Finding the pressure for a target lattice parameter c in MoSi2 (I4/mmm)

We look for the pressure that brings the lattice parameter c of MoSi2 (I4/mmm) to 7.812 Å (tolerance 0.008 Å), calculating with PBE in CP2K. Settings available for runs: 0, 4, 8 and 12 GPa. Intermediate values are not covered.

At 0 GPa, the calculation gives 7.876 Å. So far the result is too high. It is known that pressure usually shortens the lattice parameters, so 4 GPa is the next setting to try. It gives 7.834 Å. This moves toward the target without reaching it. Going on to 8 GPa gives 7.795 Å. The search ends without a match. The target of 7.812 Å falls between the results of the neighbouring settings 4 GPa and 8 GPa, and both miss it by more than the tolerance. 8 GPa comes closest, at 7.795 Å. Linear interpolation puts the target near 6.3 GPa.